### Screening crystals that contain aluminium for a chosen Young's modulus

The task is to find, among 10 crystals that contain aluminium, a crystal with a Young's modulus of 334.0 GPa, give or take 9.0 GPa. We compute the candidates one by one with PBE+D3 in SIESTA. The table lists the volume per atom of each candidate from earlier calculations.

```
candidate	structure	volume per atom (Å³)
AlAs	zinc blende	23.5
AlSb	zinc blende	29.9
AlN	wurtzite	10.5
Al5As3P2	R3m	22.3
LaAlO3	cubic perovskite	11.0
Al2AsP	R3m	22.1
Al2PN	R3m	15.2
AlGa3Sb4	P-43m	29.8
Al3As2P	Imm2	22.5
AlIn2N3	I-4m2	14.0
```

Earlier results for crystals that contain aluminium show that a larger volume per atom mostly goes with a lower Young's modulus. This guides the choice.

The first candidate is AlGa3Sb4. Its Young's modulus comes out as 76.7 GPa. Too low. Next is LaAlO3, whose volume per atom is smaller, at 11.0 Å³. The result is 333.4 GPa. This crystal is the one we were looking for.